At which pressure does Al2CO (P-6m2) have a mean nearest-neighbour distance of 1.971 Å, within 0.002 Å? The calculations below, done with PBEsol in VASP, answer this. The setup allows runs at 0, 3, 6 and 9 GPa and at no other settings.

At 3 GPa, the first run gives 1.982 Å. The value so far is too high. Since pressure usually brings the atoms closer together, the next run was 9 GPa, which gave 1.960 Å. The linear estimate from the last two runs is about 6.0 GPa. The closest setting available is 6 GPa, giving 1.971 Å. That is within the tolerance of the target, so the search ends here.